**Determination of the biaxial strain in the (010) plane at which KTaCu2Se4 (Ama2) attains a specified band gap**

Calculations with PBEsol, carried out in Quantum ESPRESSO 7.5, were used to determine the biaxial strain in the (010) plane at which the band gap of KTaCu2Se4 (Ama2) equals 1.587 eV within 0.010 eV. Calculations are available only at the following settings: -2, -1, 0, +1 and +2 %.

The run at +2 %, the first of the series, gives 1.683 eV. A value that is too high at the outermost setting leaves only one direction open. This was the outcome of the first run, and the search continued with +1 %, which gave 1.645 eV. Moving further in the same direction, the next run is made at 0 %. It gives 1.590 eV. The target is reached at 0 %, where the result is 1.590 eV, after three runs.